Here it is shown how the biaxial strain in the (0001) plane can be found at which the minimum direct gap of MoSe2 (P6_3/mmc) equals 1.74 eV to within 0.02 eV. Each run is a calculation with r2SCAN in VASP 6.6.1. The structures were not relaxed in these calculations. They had already been relaxed with PBE+D3(BJ). Runs are restricted to a fixed set of settings, namely -1.6, -0.8, 0, +0.8 and +1.6 %.

The first run is made at +1.6 %, and a value of 1.41 eV is obtained. The first run was made at an end of the range, and the value obtained was too low. Only the settings on one side therefore remain, so +0.8 % is tried next. It gives 1.48 eV. A linear estimate from the last two runs puts the target at about -2.17 %. Since the nearest setting that can be used is -1.6 %, the next run is made there. It gives 1.74 eV. The result is close enough to the target, 1.74 eV, and no further runs are needed. In total, three runs were made.